For WSiC2 (P6_3mc), the biaxial strain in the (10-10) plane is varied until the density reaches 8.38 g/cm³ within 0.03 g/cm³. Each run is a PBE calculation in GPAW. No values are stored for settings other than -3.6, -2.4, -1.2 and 0 %.

First, at 0 %: 8.31 g/cm³. It is known that stretching a crystal usually lowers its density. With the current value too low, the next setting is -2.4 %, and it gives 8.56 g/cm³. A linear estimate from the previous two runs gives about -0.7 %. Next comes -1.2 %, the nearest available setting, with 8.44 g/cm³. No setting meets the tolerance. The target of 8.38 g/cm³ lies between the results for -1.2 % and 0 %, which are neighbouring settings, but neither is close enough. The closer one is -1.2 %, with 8.44 g/cm³. A straight line between the two results reaches the target at about -0.6 %.